At which biaxial strain in the (0001) plane does GaInSb2 (R3m) attain a strain normal to the plane of 1.29 %, within 0.10 %? TPSS calculations in VASP address this. We considered exclusively the values -2.4, -1.2, +1.2 and +2.4 %.

Starting from +1.2 %, the result is −0.65 %. The value so far is too low. Since a crystal that is stretched in a plane usually gets thinner across it, the next run uses −1.2 % and gives 0.62 %. The linear estimate from the last two runs is about −2.5 %. At −2.4 %, nearest to it, the result is 1.25 %. This value is within the tolerance, and the search stops here after three runs.